## PtIrSiGe (Pmn2_1): the strain along [010] under uniaxial stress needed for a wanted volume per atom

The aim is to find the strain along [010] under uniaxial stress at which PtIrSiGe (Pmn2_1) has a volume per atom of 15.76 Å³, to within 0.01 Å³. I use PBE in CP2K 2026.2. I can run calculations only at the following settings: -2, -1, 0, +1 and +2 %.

At 0 %, the result is 15.64 Å³.

Result so far: too low. It is known that stretching a crystal usually gives it more volume, which points to +2 %. That run gives 15.75 Å³.

That is within the tolerance, so the search ends here.